We ask at which share of In replaced by Ga the bulk modulus of InAs (zinc blende) reaches 62 GPa, within 1 GPa, and answer with LDA calculations in GPAW. Runs are available at 0, 25, 50, 75 and 100 % and at no other setting.

At 25 %, the first calculation yields 64 GPa. Since the value exceeds the target and one run gives no direction, we add a run at 50 %. It returns 68 GPa. The last step goes the wrong way, so we try 0 %, on the other side. It gives 61 GPa. With this the search reaches 62 GPa within the tolerance and stops. Between the runs, the value would reach exactly 62 GPa at about 8.3 %.